**Volume per atom of BaSrTi2O6 (Fm-3m) as a function of strain along [110] under uniaxial stress**

The aim is to find the strain along [110] under uniaxial stress for which BaSrTi2O6 (Fm-3m) has a volume per atom of 12.33 Å³, with a tolerance of 0.01 Å³. Each run is a calculation with r2SCAN in VASP 6.6.1. Keep in mind that runs exist for -1, -0.5, 0, +0.5 and +1 % only.

The search begins with a run at +1 %. The result is 12.46 Å³. The value so far is too high. Since stretching a crystal usually gives it more volume, the next run moves to +0.5 %, which gives 12.43 Å³. A straight line through the last two runs reaches the target at about -1.17 %. The nearest setting available is -1 %, which gives 12.33 Å³. This is within the tolerance, so the search stops here.